13 crystals of space group P-6m2. Looking for a mean nearest-neighbour distance of 2.66 Å (within 0.03 Å). One calculation per candidate, PBEsol in GPAW 26.7.0. Mean atomic mass is already known for every candidate. Listed below.

```
candidate    mean atomic mass (u)
InAg6Sn                       110
AgAu2Sn                       155
HfCo6Si2Ge4                    68
W3Mo5N8                        71
TaWC2                          97
Sc2NiSnO6                      36
Co3Ag                          71
VW4C5                          85
Ni2SnBi                       111
SiSn                           73
NbRu6Mo                        99
AgAu2Sn3                      143
Na6AsN                         28
```

We pick using a trend seen before in crystals of space group P-6m2. Those with a higher mean atomic mass mostly have a larger mean nearest-neighbour distance. The trend is not assumed beyond crystals of space group P-6m2. HfCo6Si2Ge4 first. Result: 2.39 Å. Too low a result points to a higher mean atomic mass, and NbRu6Mo, at 99 u, is calculated next, yielding 2.68 Å. This crystal is the one we wanted. Search done after two runs.